I now ask what pressure brings the lattice parameter a of NaCl (rock salt) to 5.6003 Å, allowing a tolerance of 0.0200 Å. To find out, I carried out a series of PBE+D3(BJ) calculations in SIESTA 5.4.2. The available data are limited to the settings 0, 2, 4, 6 and 8 GPa.

A first calculation at 6 GPa yields 5.3176 Å. The value so far is too low. Since pressure usually shortens the lattice parameters, I move to 2 GPa, which gives 5.4824 Å. A straight line through the last two runs reaches the target at about -0.9 GPa. The nearest available setting is 0 GPa, and there I obtain 5.5960 Å. This lies within the tolerance of the target, so I end the search here, after three runs.